For GaPO4 (P3_121), the share of Ga replaced by Al giving a density of 2.56 g/cm³ within 0.06 g/cm³ is sought by calculation (PBE, VASP). Runs can be set up at 0, 33.3, 66.7 and 100 %. Intermediate settings are not possible.

At 0 % the first run gives 3.35 g/cm³.

The starting setting was the end of the available range, and its value was too high. The search can move in one direction only. Next: 33.3 %, giving 3.05 g/cm³.

The last two runs, joined by a straight line, put the target near 88 %. At 100 %, the nearest setting, the result is 2.45 g/cm³.

Bracket 33.3 % to 100 %. Intermediate run at 66.7 %: 2.75 g/cm³.

66.7 % and 100 % are adjacent settings. The target 2.56 g/cm³ lies between their results, but neither is within tolerance. Closest: 100 %, with 2.45 g/cm³. Linear interpolation between the two reaches the target at about 88 %.